This entry finds the biaxial strain in the plane normal to [111] at which the volume per atom of MgS (rock salt) reaches 18.23 Å³, within 0.02 Å³. Calculations with r2SCAN in the unnamed plane-wave code supply each value. Runs are possible at 0, +0.83, +1.67, +2.08 and +2.5 % only.

The first run, at 0 %, gives 17.61 Å³. So far the result is too low, and stretching a crystal usually gives it more volume. The next run therefore uses +0.83 % and yields 17.83 Å³. A straight line through the two latest results meets the target near +2.34 %. The closest available setting is +2.5 %, which gives 18.27 Å³. The runs at +0.83 % and +2.5 % enclose the target. A run at +2.08 %, between them, gives 18.16 Å³. Between the neighbouring settings +2.08 % and +2.5 % the result passes 18.23 Å³, yet neither setting reaches the tolerance. The search reports +2.5 % as the closest, with 18.27 Å³, and estimates from a straight line that the target lies at about +2.35 %.